Searching among crystals of three elements for a crystal with a chosen mean nearest-neighbour distance

Which of 13 crystals of three elements has a mean nearest-neighbour distance of 2.73 Å, to within 0.03 Å? The mean nearest-neighbour distance is calculated for one candidate after another with WC in GPAW. The mean atomic mass is already known for each candidate and is listed below.

| candidate | structure | mean atomic mass (u) |
|---|---|---|
| Al2TeC | I-42d | 48.39 |
| LiAl2Rh | Heusler | 40.95 |
| Ga2TeS | R-3m | 74.78 |
| Ga2AsP | P-4m2 | 61.34 |
| RbBiTe2 | R-3m | 137.41 |
| AlGa2P3 | I-4m2 | 43.23 |
| ScGaN2 | P4/mmm | 35.67 |
| Sc5InN6 | P2/m | 35.30 |
| Si5PbC6 | P31m | 34.97 |
| Sr3SeS2 | P-3m1 | 67.66 |
| Pb2TeSe | P3m1 | 155.24 |
| KSnAs | P6_3mc | 77.58 |
| Rb2TeBr6 | Fm-3m | 86.44 |

In earlier results for crystals of three elements, mean atomic mass and mean nearest-neighbour distance mostly rise together: a higher mean atomic mass goes with a larger mean nearest-neighbour distance. This guides the choice. For the first candidate, KSnAs, the mean nearest-neighbour distance comes out at 2.90 Å. Too high. Next is Ga2AsP, whose mean atomic mass of 61.34 u is lower, with a result of 2.40 Å. Joining the last two results by a straight line gives a mean atomic mass of about 72.06 u. Ga2TeS, with 74.78 u, is nearest among those left and yields 2.71 Å. That matches 2.73 Å closely enough, so the search stops after three runs.